### Which strain along [11-20] under uniaxial stress gives GaSe (P-6m2) the minimum direct gap we want

Using PBE+D3 in VASP 6.6.1, we look for the strain along [11-20] under uniaxial stress at which GaSe (P-6m2) reaches a minimum direct gap of 1.02 eV, allowing 0.01 eV either way. All geometries were relaxed with PBE+D3(BJ) beforehand. Runs can only be done at the following settings: -3, -2, -1 and 0 %.

Starting at −1 %, we get 0.85 eV. That is too low, and from one run we cannot tell which way to go, so the second run is at 0 %. It gives 0.76 eV. From a straight line through the last two points, the target should be at roughly −2.9 %. At −3 %, the nearest setting, we get 1.02 eV. That lands within the tolerance, so we are done after three runs.